Which of 14 crystals that contain aluminium has a density of 3.24 g/cm³, within 0.30 g/cm³? To answer this, we calculate the density with PBEsol in GPAW 26.7.0, one candidate at a time.

For each candidate we already know the mean atomic mass, as the following table shows.

```
candidate      structure  mean atomic mass (u)
Al5BN6                R3                  19.1
Al3CoNi2           P-3m1                  42.9
AlGa3F12           Im-3m                  29.0
Al3InAs2P2          Pmm2                  50.9
Al2PtIr           P4/mmm                 110.3
ScAlO3               R3c                  24.0
Al11Ga              Amm2                  30.5
YAl2InO6              R3                  35.4
LuAlAu      half-Heusler                 133.0
CaAl2Si2           P-3m1                  30.0
Al2Pd       antifluorite                  53.5
Sc3AlIn2N6            Cm                  39.6
Ti3Al3C4            P3m1                  27.3
Ga3AlAs4              Cc                  67.0
```

Earlier results for crystals that contain aluminium show that those with a higher mean atomic mass mostly have a higher density, and this guides the choice of candidates. First we calculate Sc3AlIn2N6 and obtain 5.90 g/cm³. This is above the target. A lower mean atomic mass should help. Al5BN6 has a mean atomic mass of 19.1 u, and its result is 3.29 g/cm³. This crystal therefore meets the target, and the search stops after two runs.